Screening of crystals that contain selenium for a set band gap

Which of 10 crystals that contain selenium has a band gap of 1.476 eV, within 0.090 eV? The band gap is calculated with r2SCAN in VASP, one candidate at a time. Each candidate's formation energy, known from earlier calculations, is given in the following table.

| candidate | formation energy (eV/atom) |
|---|---|
| Zn5Te4Se (R3m) | −0.606 |
| CsLuSeS (P2/m) | −2.010 |
| Mg2ZnTeSe2 (P-3m1) | −0.937 |
| Ca2TeSe (R3m) | −1.808 |
| Bi2AsSeCl (I-4m2) | −0.013 |
| Zn4TeSe2S (Pmm2) | −0.785 |
| Cd4Hg2Te4SeS (C2) | −0.459 |
| CdCu2GeSe4 (I-4) | −0.406 |
| CaY4CdSe8 (F-43m) | −1.992 |
| Zn5CdSe4S2 (R3) | −0.845 |

The choice is guided by earlier results for crystals that contain selenium: those with a higher formation energy mostly have a smaller band gap.

The search begins with Zn5Te4Se, which gives 1.174 eV.

Since the result is too low, Zn4TeSe2S is chosen for its lower formation energy (−0.785 eV/atom). It gives 1.498 eV.

This is within the tolerance of the target, so this crystal is the one sought.